This search looks among 11 crystals that contain indium for a volume per atom of 34.5 Å³ within 0.6 Å³. Candidates are taken one by one, and each is calculated with SCAN in VASP 6.6.1. We already have the mean atomic mass for each crystal, as follows.

| candidate | structure | mean atomic mass (u) |
|---|---|---|
| AlGaInP3 | Imm2 | 50.7 |
| InP | zinc blende | 72.9 |
| SrMg2InGe | I4mm | 64.7 |
| InAs | zinc blende | 94.9 |
| Al4InP5 | R3m | 37.8 |
| AlInSe3 | Cm | 75.7 |
| MgIn2O4 | spinel | 45.4 |
| InSb | zinc blende | 118.3 |
| AlInAsP | Pmn2_1 | 61.9 |
| InAlN2 | P3m1 | 42.5 |
| LiInO2 | R-3m | 38.4 |

Earlier results for crystals that contain indium show that those with a higher mean atomic mass mostly have a larger volume per atom, and we use this to guide the choice.

SrMg2InGe is the first candidate. Its result is 25.2 Å³. The value is too low. InAs, whose mean atomic mass is higher at 94.9 u, comes next and gives 28.2 Å³. The result lies below the target, so we pick InSb, whose mean atomic mass of 118.3 u is higher. Its result is 34.8 Å³. With this result inside the tolerance, the search stops here, after three runs.